Calculations (r2SCAN, VASP) are used to find at which shear strain between [110] and [001] the minimum direct gap of SiC (zinc blende) equals 4.704 eV, to within 0.020 eV. Runs are possible only at the following settings: 0, +1.5, +3 and +4.5 %.

Run 1, at 0 %: 5.061 eV. With the first value too high and the first setting already at the edge of the range, all remaining candidates lie on one side. The run at +1.5 % followed, giving 4.958 eV.

By a straight line through the two latest results, the target lies at about +5.2 %. The run at +4.5 %, nearest to it, gives 4.710 eV. Result accepted: +4.5 % gives 4.710 eV, after three runs in all.